Searching crystals that contain arsenic for a crystal with a given band gap

Which of 10 crystals that contain arsenic has a band gap of 4.7 eV, within 0.1 eV? We calculate the band gap one candidate at a time with HSE06@PBE in GPAW. These calculations start from structures that we relax beforehand with PBE.

For every candidate, the mean atomic mass is known in advance. The table lists it.

```
candidate	structure	mean atomic mass (u)
CsKBa4As2Br4	Imm2	99.2
Al3As2P	Cc	43.6
GaAl3As4	Pm	56.3
AlGa7As8	Cm	69.7
Ta3NbAs4O20	Pm	44.8
GaB2As3	Imm2	52.7
AlGa3As2P2	I2_12_12_1	56.0
Sr4NbAsO8	C2/m	46.2
In2HgAs2Br2	C2	105.7
Al4As3P	Amm2	45.5
```

The search relies on earlier results for crystals that contain arsenic, in which a higher mean atomic mass mostly comes with a smaller band gap.

The search begins with GaAl3As4. Its band gap is 1.8 eV.

We are below the target and move to a lower mean atomic mass: Ta3NbAs4O20, at 44.8 u, yields 4.7 eV.

This is the crystal in question, and the search ends after two runs.